## Control of the density of states near the Fermi level of FeNi (P4/mmm) through the thickness of a film with (101) faces

I searched for the thickness of a film with (101) faces at which the calculated density of states near the Fermi level of FeNi (P4/mmm) equals 0.76 states/eV per atom within 0.01 states/eV per atom. All runs used RPBE in SIESTA. All structures had first been relaxed using PBEsol. I could run the calculations only at the following settings: 6.1, 8.1, 10.1 and 12.1 Å.

A first run at 8.1 Å resulted in 0.83 states/eV per atom. Too high a value and no indication of direction led to a second run, at 12.1 Å, which yielded 0.76 states/eV per atom. The result meets the target of 0.76 states/eV per atom within the tolerance, which ended the search after two runs.